The task is to find which of 8 sheets that contain tin has a maximum atomic spin moment of 1.22 μB, within 0.01 μB. The maximum atomic spin moment is calculated for one candidate at a time, with PBE+D3(BJ) in GPAW. Earlier calculations give the density of states near the Fermi level of each candidate. The table lists them.

| candidate | form | DOS within 0.2 eV of the Fermi level (states/eV per atom) |
|---|---|---|
| TaVSnS6 | 2 layers | 0.520 |
| NbVSnS6 | single layer | 0.405 |
| TiVSnS6 | single layer | 0.379 |
| VSn2S6 | single layer | 0.362 |
| VSnSeS3 | single layer | 0.484 |
| VSnS4 | 3 layers | 0.399 |
| VSnSe3S | 2 layers | 0.472 |
| VSn2Se4S2 | single layer | 0.511 |

The candidates are sheets that contain tin. For such sheets that contain tin, earlier results link a higher density of states near the Fermi level with a larger maximum atomic spin moment in most cases. The choice relies on this link.

1. TiVSnS6 is calculated first. Its maximum atomic spin moment is 0.85 μB.
2. Too low. The next pick is TaVSnS6, whose density of states near the Fermi level is higher, at 0.520 states/eV per atom. The result is 1.22 μB.

This crystal is the one sought. The search ends.